Here is our question. Which of 14 single layers has an electron affinity of 4.255 eV, within 0.040 eV? We calculate the electron affinity for one candidate at a time, using HSE06 in VASP. Keep in mind how the structures were prepared. They were relaxed earlier with PBE.

The next table shows one known value per candidate. It is the band gap, taken from earlier calculations.

| candidate | band gap (eV) |
|---|---|
| SbI3 | 2.816 |
| GeSnI4 | 2.521 |
| PI3 | 2.685 |
| PbCl2 | 4.066 |
| SiC | 3.335 |
| ZnSe | 0.916 |
| ZrHfSe4 | 1.216 |
| InGeBiSe4 | 1.184 |
| ZrBrN | 2.889 |
| AsI3 | 2.872 |
| Sc2GeTe4 | 1.532 |
| SnBrN | 2.279 |
| CrI3 | 2.026 |
| WO2 | 1.971 |

Earlier work on single layers gives us a hint. If the band gap is larger, the electron affinity is mostly smaller. We follow this hint when choosing. Let us begin with InGeBiSe4. Its electron affinity is 4.851 eV. This result is too high. So we pick a crystal with a larger band gap. We choose WO2, whose band gap is 1.971 eV. It gives 5.062 eV. This step did not help. The result for WO2 went the wrong way. The band gap is only a rough guide. So we keep searching. As the last result was too high, the search moved to a larger band gap and took ZrBrN (2.889 eV), giving 4.272 eV. This crystal is the one we wanted. The search ends after three runs.